**Finding a crystal with a chosen density among crystals of the NiAs type**

The question is which of 13 crystals of the NiAs type has a density of 9.35 g/cm³, within 0.30 g/cm³. The density is calculated with PBE in Quantum ESPRESSO, one candidate at a time.

The mean atomic mass is already known for every candidate, as listed below.

| candidate | mean atomic mass (u) |
|---|---|
| CoSe | 69 |
| VP | 41 |
| LaBi | 174 |
| ScTe | 86 |
| AsTe | 101 |
| AgAu | 152 |
| PtSb | 158 |
| BiSb | 165 |
| RhTe | 115 |
| NiAs | 67 |
| GaP | 50 |
| MnTe | 91 |
| ZnAu | 131 |

Among crystals of the NiAs type, a higher mean atomic mass has mostly gone together with a higher density in earlier results, and we can use that to pick candidates. The first candidate is CoSe, and its density comes out at 7.82 g/cm³. Too low. A higher mean atomic mass should help, so AsTe is next, with a mean atomic mass of 101 u, and it gives 6.39 g/cm³. So AsTe didn't follow the trend. Its result is further off, and the mean atomic mass is evidently not all that counts. We are below the target, so I chose AgAu, which has a higher mean atomic mass (152 u). The calculation gives 11.87 g/cm³. A straight line through the last two results puts the target at a mean atomic mass of about 129 u. Of the remaining candidates, ZnAu comes nearest (131 u), and it gives 11.36 g/cm³. Too high. A lower mean atomic mass should help, so RhTe is next, with a mean atomic mass of 115 u, and it gives 9.29 g/cm³. So this crystal is the one, found after five runs.